Which of 15 crystals that contain indium has a density of 3.685 g/cm³, within 0.100 g/cm³? We calculated the density one candidate at a time with r2SCAN in VASP. For each candidate the mean atomic mass was known beforehand, as the table shows.

```
candidate       structure  mean atomic mass (u)
InSb                 Immm                 118.3
ScInPN               P3m1                  51.2
GaInCdO4              R3m                  51.6
ScInN2             Pmc2_1                  46.9
In3P2N               P3m1                  70.1
Al5In3Sb3As2P3         Pm                  68.0
Ga3InS6                P1                  51.6
Al2GaInAs2P2           Cm                  56.3
In2Se3               R-3c                  93.3
AlGa3InAs3P2           Cm                  63.8
InAgSe2          I4_1/amd                  95.2
Al2Ga2InP5            R3m                  46.3
GaIn3As3P              Pm                  83.7
InAsS4                I-4                  53.0
Ga3In2As4P            R3m                  76.9
```

In earlier results for crystals that contain indium, the density was mostly higher where the mean atomic mass was higher. The search uses this as a guide.

The search began with In3P2N, with a result of 5.246 g/cm³. Too high, so a lower mean atomic mass was needed next. Al2Ga2InP5, with a mean atomic mass of 46.3 u, yields 3.595 g/cm³. That is close enough to the target, 3.685 g/cm³, and the search ends with this crystal after two runs.